# Finding a crystal with a wanted electron affinity among films that contain oxygen

We are looking for a crystal among 10 films that contain oxygen whose electron affinity is 3.70 eV, to within 0.10 eV. Each candidate is calculated with PBEsol in VASP 6.6.1, one after the other. The table below lists the mean nearest-neighbour distance of each candidate, taken from earlier calculations.

```
candidate       crystal structure                     film  mean nearest-neighbour distance (Å)
KAgO2(010)                 P2_1/c                    5.6 Å                               2.1191
Ba2ZnO3(001)                 C2/c                   18.7 Å                               2.1703
Sc2O3(0001)                 P-3m1                    5.6 Å                               2.1138
Na2O(111)            antifluorite                    9.6 Å                               2.3950
TiO2(010)                  P2_1/c                    4.9 Å                               1.8044
Y3ScO6(0001)                    –  10 Å, Sc at the surface                               2.1076
AgAsO2(001)                    C2                   18.9 Å                               1.8979
HfTa2O6(11-20)              P-3m1                    5.4 Å                               2.0118
MgZnO2(11-20)                R-3m                    9.0 Å                               2.0378
ZnCdO2(11-20)                P3m1                    6.8 Å                               1.9678
```

Within films that contain oxygen, earlier results link a larger mean nearest-neighbour distance to a smaller electron affinity in most cases. This relation shapes the choice of candidates.

For the first candidate, Sc2O3(0001), the result is 3.18 eV. This falls short of the target. A candidate with a smaller mean nearest-neighbour distance is needed, and MgZnO2(11-20), with a mean nearest-neighbour distance of 2.0378 Å, gives 3.72 eV. This time the result is within the tolerance: MgZnO2(11-20) has 3.72 eV, found after two runs.